**Screening crystals that contain gallium by minimum direct gap**

Which of the 9 crystals that contain gallium has a minimum direct gap of 2.135 eV, give or take 0.100 eV? I checked one candidate at a time with HSE06 calculations in VASP. These calculations start from structures that had already been relaxed with PBEsol. The table gives the mean atomic mass, known beforehand, for each candidate.

```
candidate	mean atomic mass (u)
Y2Al3Ga3N8 (Pm)	36
GaHO2 (Pmn2_1)	26
Al2Ga2Sb3P (P3m1)	74
Ga2SbAs (P-4m2)	84
Sc3GaN4 (P4/mmm)	33
Al2Ga3As2P3 (Imm2)	51
BaLi3GaTe4 (P-43m)	82
CaLi3GaTe4 (P-43m)	71
SrLi3GaTe4 (P-43m)	77
```

For crystals that contain gallium, previous results suggest that the mean atomic mass and the minimum direct gap mostly move in opposite directions. Candidates with a higher mean atomic mass should therefore have a smaller minimum direct gap, and I chose on that basis.

Starting with Ga2SbAs, I got a minimum direct gap of 0.671 eV.

That is too low, so the next candidate needed a lower mean atomic mass: CaLi3GaTe4, with 71 u. It gave 1.441 eV.

Too low, so I picked Al2Ga3As2P3, whose mean atomic mass of 51 u is lower. Its result was 2.225 eV.

Since this is within the tolerance, this crystal is the answer, found after three runs.